Candidates: 11 crystals that contain hafnium. Wanted: a formation energy of -3.222 eV/atom, allowing 0.100 eV/atom. Each is calculated in turn with PBEsol in VASP 6.6.1. Each candidate's mean atomic mass, known beforehand, is listed below.

| candidate | mean atomic mass (u) |
|---|---|
| Hf2Ti2NbN5 (Imm2) | 62 |
| NaLaHfTiO6 (F-43m) | 48 |
| ZrHf2WO8 (P-4m2) | 63 |
| HfTiW2O8 (P2/m) | 60 |
| Hf2WMo2C5 (R-3m) | 79 |
| HfNbO4 (I-4m2) | 56 |
| HfV2N3 (I4/mmm) | 54 |
| HfSiCO6 (P1) | 35 |
| HfTi2TaSi4 (Pmmm) | 71 |
| MgHfO3 (C2/m) | 50 |
| Sr2HfPbO6 (C2/m) | 66 |

Past results for crystals that contain hafnium: where the mean atomic mass is higher, the formation energy is mostly higher too. Choosing candidates on that basis.

1. Run 1: ZrHf2WO8, with a formation energy of -3.057 eV/atom.
2. Too high, so next a crystal with a lower mean atomic mass: HfTiW2O8 (mean atomic mass 60 u), which gives -2.566 eV/atom.
3. This went the wrong way. HfTiW2O8 does not follow the rule, so there is more to it than the mean atomic mass. Search continues. Going to a lower mean atomic mass because the value is too high: HfV2N3, mean atomic mass 54 u, result -1.413 eV/atom.
4. Against the rule of thumb, HfV2N3 ends up further from the target. Evidently the mean atomic mass alone does not decide it. Continuing the search. Result above target. Next candidate NaLaHfTiO6, whose mean atomic mass of 48 u is lower. It gives -3.193 eV/atom.

Match found: this is the crystal that was looked for. Search closed.